### The linear thermal expansion coefficient at 300 K across elemental crystals and the search for a desired value

To identify, among 9 elemental crystals, a crystal with a linear thermal expansion coefficient at 300 K of 8.51 ×10⁻⁶/K to within 0.60 ×10⁻⁶/K, PBE calculations in VASP 6.6.1 are carried out for one candidate after another.

The bulk modulus of every candidate is already known from previous calculations. The values are as follows.

```
candidate  structure  bulk modulus (GPa)
Ca               fcc                17.5
Au               fcc               140.0
Ta               bcc               196.5
Al               fcc                78.4
Os               hcp               407.7
Pd               fcc               168.4
Hf               hcp               108.3
C            diamond               434.3
Mo               bcc               260.6
```

The choice is guided by earlier results for elemental crystals, in which the linear thermal expansion coefficient at 300 K is mostly smaller where the bulk modulus is higher.

The first candidate is Mo, whose linear thermal expansion coefficient at 300 K comes out at 5.42 ×10⁻⁶/K. This is too low, so a crystal with a lower bulk modulus is taken next: Ta, whose bulk modulus is 196.5 GPa. It gives 7.14 ×10⁻⁶/K. Joining the last two results by a straight line suggests a bulk modulus near 145.4 GPa. Among those left, Au (140.0 GPa) is the nearest and gives 18.57 ×10⁻⁶/K. Of the candidates not yet calculated, Pd, with a bulk modulus of 168.4 GPa, lies nearest to the linear estimate of 189.7 GPa. It gives 12.28 ×10⁻⁶/K. No crystal meeting the target of 8.51 ×10⁻⁶/K was found. On the basis of the results and of the rule by which candidates were chosen, its bulk modulus ought to lie between 168.4 GPa and 196.5 GPa. None of the untried candidates falls there, and the closest result, that of Ta, was 7.14 ×10⁻⁶/K.